The mean nearest-neighbour distance of RbAu3S2 (C2/m) as a function of strain along [010] under uniaxial stress

We want to find the strain along [010] under uniaxial stress at which RbAu3S2 (C2/m) has a mean nearest-neighbour distance of 2.504 Å, to within 0.001 Å. The calculations use PBE in VASP. Keep in mind that the runs are limited to -2.25, -1.5, -0.75 and 0 %.

Starting at -0.75 %, we obtain 2.507 Å. We are too high at the moment. Recall that stretching a crystal usually moves its atoms apart. Following that, we try -2.25 % next, which gives 2.498 Å. The last two runs, joined by a straight line, point to roughly -1.25 %. We take -1.5 %, the nearest option, which gives 2.504 Å. This is within the tolerance, and no further runs are needed.

The table below lists all the runs described above, in the order they were made.

```
strain (%)  mean nearest-neighbour distance (Å)
-0.75                                     2.507
-2.25                                     2.498
-1.5                                      2.504
```